Among 11 crystals that contain yttrium, a crystal with a Debye temperature of 375 K is sought, within a tolerance of 20 K. Each candidate is calculated in turn, with PBEsol in the unnamed plane-wave code. The mean atomic mass is already known for every candidate and is listed below.

```
candidate  structure  mean atomic mass (u)
YSc4GaN6        Cmmm                    35
Lu3YO6            R3                    71
Y2InCu3O6       C2/m                    48
YScV2O8          I-4                    30
YMgGe       P6_3/mmc                    62
Y4GaAgHg2       R-3m                   117
YFe2Si2       I4/mmm                    51
YSc2N3        P2_1/m                    37
Y6Al2O         Fm-3m                    67
Li2YSbTe4       P2/m                    92
LuYV2O8          I-4                    41
```

In earlier work on crystals that contain yttrium, crystals with a higher mean atomic mass have mostly shown a lower Debye temperature. The next candidate is chosen with this in mind. The search began with Y6Al2O. Its Debye temperature came out as 344 K. The value lies below the target. The next calculation was for YFe2Si2, which has a lower mean atomic mass (51 u), and the result was 523 K. Drawing a straight line through the previous two results pointed to a mean atomic mass of about 64 u. Among those left, YMgGe (62 u) was closest. Its result was 368 K. This identifies the crystal in question, and no further candidates were examined.